Finding the pressure for a target lattice parameter a in CuPd (CsCl type)

We look for the pressure at which CuPd (CsCl type) has a lattice parameter a of 2.9322 Å. A deviation of up to 0.0030 Å is accepted. The calculations use PBEsol in Quantum ESPRESSO. Calculations are available only at 0, 3, 6 and 12 GPa.

We begin with a run at 0 GPa. This gives 2.9611 Å. The last value was too high. It is known that pressure usually shortens the lattice parameters. We therefore try 6 GPa. With this setting the result is 2.9324 Å. That meets the target of 2.9322 Å. No further runs are needed.